## Finding a crystal with a chosen maximum zone-centre phonon frequency without LO shift among crystals that contain tellurium

We look for a maximum zone-centre phonon frequency without LO shift of 694.0 cm⁻¹, within 10.0 cm⁻¹, among 10 crystals that contain tellurium. The candidates are calculated one after the other with MACE-MPA-0, run in MACE. For every candidate, the volume per atom is already known from earlier calculations. Here they are.

```
candidate    structure  volume per atom (Å³)
Li3TlTe3         Pm-3m                31.875
ZnCdTe2           P3m1                33.239
AuSbTe2            R3m                29.013
CaLaAgTeO6       F-43m                14.355
SnAs2Te2S2       I-4m2                25.724
Na2Nb2Te3O3        R3m                21.549
Sn5Te2SeS2        I4mm                29.414
Mg6CdTe5Se2        R3m                32.547
CeTe         rock salt                32.179
Zn5HgTeS5         P3m1                22.270
```

A trend from earlier results guides the choice. Among crystals that contain tellurium, those whose volume per atom is larger mostly have a maximum zone-centre phonon frequency without LO shift that is lower.

1. The first candidate is Zn5HgTeS5, which gives 313.6 cm⁻¹.
2. The result falls short of the target. So we look for a smaller volume per atom and take CaLaAgTeO6, with 14.355 Å³. Its result is 687.8 cm⁻¹.

This is within the tolerance of the target, so this crystal is the one we were looking for.